Which of 10 crystals that contain molybdenum has a minimum direct gap of 1.40 eV, within 0.04 eV? We calculate the minimum direct gap one candidate at a time with LDA in SIESTA. From earlier calculations we already know the formation energy of every candidate. The table collects these values.

| candidate | structure | formation energy (eV/atom) |
|---|---|---|
| MoTeSe | P6_3mc | −0.435 |
| W3MoTe3Se5 | P3m1 | −0.350 |
| WMoTe3S | Imm2 | −0.308 |
| MoSn2 | P6_222 | 0.144 |
| Mo4Te2Se3S3 | Pm | −0.729 |
| MoSeS | P-6m2 | −0.928 |
| Mo4Te7Se | P3m1 | −0.273 |
| W3MoO12 | Cm | −2.471 |
| Sr2CaMoO6 | Fm-3m | −3.133 |
| Mo2Te3Se | Imm2 | −0.326 |

Earlier results for crystals that contain molybdenum show that those with a higher formation energy mostly have a smaller minimum direct gap. We use this to guide the choice.

A first calculation for Mo4Te7Se yields 0.65 eV.

Since the value is too low, we choose W3MoO12, with a lower formation energy of −2.471 eV/atom, and obtain 0.79 eV.

Too low, so we turn to a lower formation energy and pick Sr2CaMoO6 (−3.133 eV/atom). The result is 2.06 eV.

To meet the target of 1.40 eV, the wanted crystal should have a formation energy between −3.133 eV/atom and −2.471 eV/atom, as the rule and the results so far indicate. No candidate that remains untried lies there. The search ends with W3MoO12 nearest, at 0.79 eV.